Adjustment of number of layers to reach a target minimum direct gap in PbO (P4/nmm)

The question considered here is the number of layers at which PbO (P4/nmm) attains a minimum direct gap of 3.25 eV, with a tolerance of 0.04 eV. Calculations with r2SCAN+rVV10, carried out in the unnamed code, are used to answer it. Calculations are available only at 1, 2, 3 and 4 layers.

At 3 layers, the starting point, the calculation gives 2.52 eV.

The value is too low, and one run alone does not indicate the direction of change. A second run at 1 layer is therefore made, giving 3.24 eV. This lies within the tolerance, and no further runs are required.